# Which pressure gives ScZrNi3Ru3 (P-4m2) the right lattice parameter c

Here we're looking for the pressure that gives ScZrNi3Ru3 (P-4m2) a lattice parameter c of 7.313 Å, within 0.004 Å. The calculations are done with LDA in SIESTA 5.4.2. We can only run it at 0, 2.5, 5 and 7.5 GPa, so those are the settings to pick from.

The first run, at 7.5 GPa, gives 7.241 Å. We know that pressure usually shortens the lattice parameters. With the current value too low, the sensible next step is 5 GPa, and that gives 7.266 Å. If you draw a straight line through the last two points, it reaches the target near 0.3 GPa. So we go to 0 GPa, the closest available, and get 7.313 Å. This result meets the target within the tolerance, and with three runs made, we're finished.